Among 14 crystals of three elements, a crystal is sought whose transverse speed of sound is 1.62 km/s ± 0.10 km/s. Candidates are calculated one by one with MACE-MPA-0 in MACE 0.3.16.

Values of mean nearest-neighbour distance for the candidates, from earlier calculations:

```
candidate         structure  mean nearest-neighbour distance (Å)
TiTaB2                 R-3m                               2.2732
TiTaRu2             Heusler                               2.7013
InNiAg                 P3m1                               2.7148
AlRuO3     cubic perovskite                               1.9808
ScSbO3                  R3m                               2.0454
Sr2HgBi2               Ibam                               3.1649
La5ScO9                  R3                               2.2732
ZrSnSe4                Imma                               2.7343
CeNO4                  Cmcm                               1.5646
GaCo3Ge2             P6/mmm                               2.4156
CuAg2Sn                  Pm                               2.8404
CrMoN2                 P3m1                               2.0961
Al4AsP3                  Cm                               2.3845
PbTiO3                 P4mm                               1.9939
```

The choice is guided by earlier results for crystals of three elements, in which a larger mean nearest-neighbour distance was mostly accompanied by a lower transverse speed of sound.

Run 1: AlRuO3, 3.72 km/s. The value is above the target, which calls for a larger mean nearest-neighbour distance. ZrSnSe4, at 2.7343 Å, gives 1.66 km/s. With this result the crystal matches the target of 1.62 km/s within the tolerance, and the search stops.